### Target density of states near the Fermi level within crystals that contain aluminium

The target is a density of states near the Fermi level of 0.39 states/eV per atom, within 0.01 states/eV per atom. The candidates are 8 crystals that contain aluminium. One candidate at a time is calculated with AM05 in ABINIT 10.8.3. The crystal structures had been relaxed beforehand with PBEsol. The candidates and their known mean atomic masses are listed below.

```json
[
  {"candidate": "Li2AlPd (F-43m)", "mean atomic mass (u)": 36.8},
  {"candidate": "AlNiCu2 (F-43m)", "mean atomic mass (u)": 53.2},
  {"candidate": "Al5In2 (I4/mmm)", "mean atomic mass (u)": 52.1},
  {"candidate": "AlCu2Mo (F-43m)", "mean atomic mass (u)": 62.5},
  {"candidate": "Al5Sn2 (I4/mmm)", "mean atomic mass (u)": 53.2},
  {"candidate": "CaAl2 (cubic Laves)", "mean atomic mass (u)": 31.3},
  {"candidate": "YAl2 (cubic Laves)", "mean atomic mass (u)": 47.6},
  {"candidate": "LaAl2 (cubic Laves)", "mean atomic mass (u)": 64.3}
]
```

Earlier results for crystals that contain aluminium show a trend. Those with a higher mean atomic mass mostly have a higher density of states near the Fermi level. This guides the choice of candidate.

The search starts with Al5Sn2. The result is 0.44 states/eV per atom. The value is too high. The search moves to a lower mean atomic mass. For Al5In2, with 52.1 u, the result is 0.39 states/eV per atom. With this result the search is complete after two runs. This crystal is the answer.